Finding the pressure that brings Ni4PdPt3Si8 (Pm) to a chosen lattice parameter b

We look for the pressure that brings the lattice parameter b of Ni4PdPt3Si8 (Pm) to 3.38 Å, within 0.01 Å, using PET-OMat-S calculations in UPET. We can compute the crystal only at 0, 5, 10 and 20 GPa.

The first run, at 0 GPa, gives 3.47 Å. The value so far is too high. Since pressure usually shortens the lattice parameters, the next run moves to 10 GPa, which gives 3.38 Å. This result lies close enough to the target of 3.38 Å, and the search ends after two runs.